Objective: a maximum atomic spin moment of 3.998 μB ± 0.090 μB among 16 crystals that contain manganese. Method: PBE in VASP 6.6.1, one candidate per run. The candidates and their densities of states near the Fermi level, as obtained in earlier calculations, are listed here.

```
candidate   structure  DOS within 0.2 eV of the Fermi level (states/eV per atom)
Mn2CdNi        P4/mmm                                                      0.745
MnFeCo3Pt3       P4mm                                                      0.993
Sc2MnS4Cl2     I4/mmm                                                      0.547
Cs2MnTlF6       Fm-3m                                                      0.381
TiMnAsP          P3m1                                                      0.691
HfMn        CsCl type                                                      1.188
MnCu2SnS4       I-42m                                                      0.116
MnSnS3             R3                                                      0.290
MnBiSO2          P4mm                                                      0.143
Mn2CdFe4Pb       R-3m                                                      1.215
LaMn2Ge2       I4/mmm                                                      0.673
NaLiMn2S4          Pm                                                      0.547
Mn3Sn        P6_3/mmc                                                      0.867
MnFe3CoPd3       Pmm2                                                      0.900
Mn2HgSn          Pmmm                                                      0.802
Mn2SbAsO6         R3m                                                      0.148
```

In earlier results for crystals that contain manganese, densities of states near the Fermi level and maximum atomic spin moments mostly moved in opposite directions: a higher density of states near the Fermi level, a smaller maximum atomic spin moment. This trend guides the selection here. Cs2MnTlF6 is calculated first and gives 3.705 μB. The result is too low. MnSnS3, with a lower density of states near the Fermi level (0.290 states/eV per atom), follows and gives 4.031 μB. The value agrees with 3.998 μB within tolerance, which identifies this crystal as the one being searched for.